The task is to find, among 10 crystals that contain zinc, one with a Debye temperature of 495.4 K, give or take 9.0 K. Each candidate is calculated in turn with SevenNet-0 in SevenNet 0.13.0. The following table shows the volume per atom of each candidate. These values come from earlier calculations.

```
candidate   structure  volume per atom (Å³)
Li2ZnSnS4         I-4                21.869
MgZnSe2          P3m1                25.315
NbZn3      Cu3Au type                15.376
ZnCdSi2O6        C2/c                11.829
ZnCd3Se4        P-43m                28.294
Zn3W       Cu3Au type                14.482
Zn3CdO4            Cm                13.480
ZnAgSbO4          I-4                17.113
Zn2CdSnO4          Pm                14.342
Ti2ZnNiO6          R3                10.519
```

The choice of candidates draws on a trend seen in crystals that contain zinc. There, a larger volume per atom mostly goes with a lower Debye temperature. We start with NbZn3. The calculation gives 279.9 K. This is below the target. A candidate with a smaller volume per atom should help, and Ti2ZnNiO6 has one, at 10.519 Å³. Its result is 496.1 K. It lies within the tolerance, so this is the crystal that was sought. The search took two runs.